## How the mean nearest-neighbour distance of LuBi2ClO4 (P4/mmm) responds to biaxial strain in the (001) plane

The aim is to find the biaxial strain in the (001) plane at which the mean nearest-neighbour distance of LuBi2ClO4 (P4/mmm) reaches 2.4197 Å, within 0.0008 Å. Calculations with PBE in CP2K answer this. Runs were possible only at the settings -1.5, -1, -0.5 and 0 %.

Run one is at -1.5 %, with a result of 2.4091 Å. The result so far is too low. It is known that stretching a crystal usually moves its atoms apart. The next run therefore uses -0.5 %. It gives 2.4198 Å. This value meets the target of 2.4197 Å within the tolerance. The search is complete. By interpolation, the setting for exactly 2.4197 Å is about -0.509 %.